## Setting the biaxial strain in the (0001) plane to get the target volume per atom for YSc2N3 (P-3m1)

The question was what biaxial strain in the (0001) plane brings the volume per atom of YSc2N3 (P-3m1) to 12.386 Å³, give or take 0.020 Å³. I searched for the answer with PET-OMat-S in UPET. Runs are possible only at -1, -0.5, 0, +0.5 and +1 %.

My first run, at 0 %, gave 12.580 Å³. The last result was too high, and since stretching a crystal usually gives it more volume, −0.5 % was the sensible next setting. That run gave 12.481 Å³. From a linear estimate based on the last two results, the target should lie near −0.98 %. I ran the closest available setting, −1 %, and got 12.382 Å³. That meets the target: at −1 % the value is 12.382 Å³. It took three runs in all.